# Determination of the biaxial strain in the (100) plane at which SnO2 (rutile) attains a specified density

For SnO2 (rutile), the biaxial strain in the (100) plane is to be found at which the density equals 6.919 g/cm³ within 0.007 g/cm³. Runs are made with rigid-ion Morse in LAMMPS 22 Jul 2025. The available settings are restricted to -0.75, 0, +0.75 and +1.5 %.

The first run, at 0 %, gives 6.971 g/cm³.
The current value being too high, the next setting is taken on the side indicated by the fact that stretching a crystal usually lowers its density. At +1.5 %, 6.875 g/cm³ is found.
From a straight line through the two latest points, the target is expected at about +0.81 %. A run at +0.75 %, the nearest possible setting, gives 6.922 g/cm³.
The tolerance is met, and no further runs are needed. In all, three runs were made.

The calculations referred to above are collected in the table that follows, listed in sequence.

| strain (%) | density (g/cm³) |
|---|---|
| 0 | 6.971 |
| 1.5 | 6.875 |
| 0.75 | 6.922 |